Find one of 16 crystals of two elements whose band gap is 9.81 eV, within 0.20 eV. You compute the candidates one after another using HSEsol in the unnamed plane-wave code. The structures come from an earlier relaxation with PBEsol, not with the method used here. Here is the known mean atomic mass of each candidate.

| candidate | structure | mean atomic mass (u) |
|---|---|---|
| GaSb | zinc blende | 95.74 |
| HfO2 | rutile | 70.16 |
| NiSb | NiAs type | 90.23 |
| Cu2O | Pn-3m | 47.70 |
| CaF2 | Pnma | 26.02 |
| Co3O4 | Fd-3m | 34.40 |
| TiO2 | P2_1/c | 26.62 |
| Y4Se3 | R-3m | 84.65 |
| Ag2O | Pn-3m | 77.25 |
| Si2Ge3 | R3m | 54.81 |
| InSb | Pa-3 | 118.29 |
| Ti8Cr | I4/mmm | 48.33 |
| Co4N | Pm-3m | 49.95 |
| Ge3N4 | I-43d | 39.13 |
| DyBi | rock salt | 185.74 |
| VO2 | rutile | 27.65 |

Earlier results for crystals of two elements show that a higher mean atomic mass mostly goes with a smaller band gap. We use this to choose the next candidate. First you compute GaSb and get 0.76 eV. The value is too low. Next is CaF2, whose mean atomic mass of 26.02 u is lower, and the result is 9.92 eV. That matches the target of 9.81 eV, and the search ends after two runs.